## Finding the shear strain between [110] and [001] that gives AlAs (zinc blende) a desired minimum direct gap

The question addressed here is at which shear strain between [110] and [001] the minimum direct gap of AlAs (zinc blende) reaches 1.65 eV, within 0.02 eV, and it is answered by PBE calculations in CP2K. Calculations are available only at 0, +2.25, +4.5 and +6.75 %, so the answer can be given only in terms of these settings.

The search begins at 0 %, where the calculation yields 1.75 eV. The opening run used a setting at the limit of the range, and its value turned out to be too high. This left only one side of the range open, so the search moved on to +2.25 %, where the value was 1.65 eV. Since this agrees with the target of 1.65 eV within the tolerance, no further runs are needed.